At what strain along [001] under uniaxial stress does the density of Ti3W4 (Fmmm) come to 12.62 g/cm³, within 0.01 g/cm³? This is answered by calculations with PBE, carried out in SIESTA 5.4.2. The settings covered by the runs are -1.6, -0.8, 0, +0.8 and +1.6 %. No other settings can be checked with this data.

The first run, at 0 %, gives 12.65 g/cm³. We know that stretching a crystal usually lowers its density. With the value so far too high, the next run is placed at +0.8 %. It gives 12.62 g/cm³. The result is within the tolerance, so the search stops here.